This search varies the share of P replaced by As for Al2Ga2P3N (Pm). The target is a mean nearest-neighbour distance of 2.2007 Å, give or take 0.0020 Å. The calculations use PBE in VASP. Runs are possible only at 0, 33.3, 66.7 and 100 %.

First run: at 33.3 %, the value is 2.1803 Å. The value is below the target. The direction is not yet known, so a second run follows at 100 %. It gives 2.2181 Å. By a linear estimate, the target lies at about 69 %. The next run is at 66.7 %, the nearest available setting. It yields 2.2009 Å. This is within the tolerance of the target, 2.2007 Å. The search ends here, after three runs.